# Dependence of the density of H2C7S6 (P-1) on the pressure and search for a target value

Calculations with HSE06+D3, performed in VASP, are used to find the pressure that brings the density of H2C7S6 (P-1) to 2.36 g/cm³ within 0.03 g/cm³. Runs can be carried out at 0, 2, 4 and 6 GPa and at no other settings.

Starting at 0 GPa, the calculation yields 1.91 g/cm³.

Because pressure raises the density, and the current value is too low, the search was moved to 4 GPa. There, 2.37 g/cm³ was obtained.

The result therefore agrees with the target of 2.36 g/cm³ within the tolerance, so no further runs were made. In total, two runs were required.

By interpolating between the calculated points, a setting of about 3.91 GPa is estimated for a value of exactly 2.36 g/cm³.